For GaInSbAs (Pmm2), the biaxial strain in the (001) plane is varied until the mean nearest-neighbour distance equals 2.5982 Å within 0.0030 Å. Each run is a PBEsol calculation in VASP. Runs are available only at the following settings: -3, -1.5, 0, +1.5 and +3 %.

Run 1 at −3 %: 2.5524 Å.

Stretching a crystal usually moves its atoms apart. With the value too low, this points to −1.5 % as the next setting. Result: 2.5672 Å.

A straight line through the last two runs reaches the target at about +1.6 %. The nearest available setting is +1.5 %, which gives 2.5969 Å.

The result meets the target of 2.5982 Å within tolerance. The search ends after three runs.